A prescribed mean nearest-neighbour distance for BaSrZrSnO6 (F-43m) and the strain along [001] under uniaxial stress required to reach it

It is asked at which strain along [001] under uniaxial stress the mean nearest-neighbour distance of BaSrZrSnO6 (F-43m) reaches 2.219 Å, within 0.003 Å. The question is answered by calculations with rigid-ion Morse in LAMMPS. The settings open to calculation are restricted to -1.5, 0, +1.5 and +3 %.

The starting point is 0 %, for which 2.227 Å is found.

The value obtained so far is too high. Since stretching a crystal usually moves its atoms apart, the next run is made at -1.5 %, which gives 2.214 Å. Although the results for the neighbouring settings -1.5 % and 0 % lie on either side of the target of 2.219 Å, both fall outside the tolerance. The best available result is therefore that for -1.5 %, namely 2.214 Å. If the result is assumed to vary linearly between -1.5 % and 0 %, the target corresponds to about -0.9 %.